The question is which share of Sn replaced by Pb brings the formation energy of CoSn2 (I4/mcm) to 0.15 eV/atom, within 0.02 eV/atom. It is answered with PET-OMat-S in UPET. The data set covers 0, 25, 50, 75 and 100 % and no other settings.

The search begins at 75 %, with a result of 0.23 eV/atom. Too high. A single run gives no direction, so we try 100 %. The result is 0.30 eV/atom.

A linear estimate places the target at about 46 %. So the next run is at 50 %, which gives 0.15 eV/atom. The target is met within the tolerance. The search ends after three runs.